Solution: choosing the biaxial strain in the (0001) plane that gives Cd2AsCl (R3m) its wanted mean nearest-neighbour distance

For Cd2AsCl (R3m), find the biaxial strain in the (0001) plane at which the mean nearest-neighbour distance comes to 2.621 Å within 0.002 Å. Each run is a calculation with PBEsol in VASP 6.6.1. Results can be obtained for -2.4, -1.2, 0, +1.2 and +2.4 %, and for no other settings.

Run one is made at 0 % and gives 2.601 Å. The value so far is too low. Since stretching a crystal usually moves its atoms apart, the next setting is +2.4 %, which gives 2.621 Å. The search therefore ends here, after two runs, with a result close enough to 2.621 Å.